Finding a chosen Fermi velocity among crystals of space group P-3m1

Question: which of 9 crystals of space group P-3m1 has a Fermi velocity of 3.686 ×10⁵ m/s, within 0.300 ×10⁵ m/s? The Fermi velocity is calculated for one candidate at a time, with AM05 in SIESTA.

Known volume per atom values for the candidates, from earlier calculations:

```
candidate	volume per atom (Å³)
In3Ag	23.235
NiRu2	12.521
AgSn3	24.172
Fe2Pt	12.924
NbMoN2	10.192
AgAu3	16.899
TaMoN2	10.187
NiCuSb2	18.053
Cu2Pt	12.734
```

Among crystals of space group P-3m1, a larger volume per atom mostly goes with a higher Fermi velocity, according to earlier results. The choice follows this.

1. The first calculation, for In3Ag, gives 10.542 ×10⁵ m/s.
2. To bring the value down, NiRu2 is chosen (volume per atom 12.521 Å³, smaller). Result: 3.641 ×10⁵ m/s.

It meets the target of 3.686 ×10⁵ m/s. This is the crystal sought.